Effect of biaxial strain in the (001) plane on the volume per atom of HfWO4 (Pmn2_1)

At what biaxial strain in the (001) plane does the volume per atom of HfWO4 (Pmn2_1) come to 12.288 Å³, within 0.010 Å³? Calculations with PBE in the unnamed plane-wave code answer this. Results are available solely for -1.2, 0, +1.2 and +2.4 %.

The first run, at 0 %, gives 12.195 Å³. The value so far is too low. Since stretching a crystal usually gives it more volume, the next run uses +2.4 %, which gives 12.376 Å³. A linear estimate places the target at about +1.2 %. The run at the nearest setting, +1.2 %, yields 12.291 Å³. This is within the tolerance of the target, and the search ends.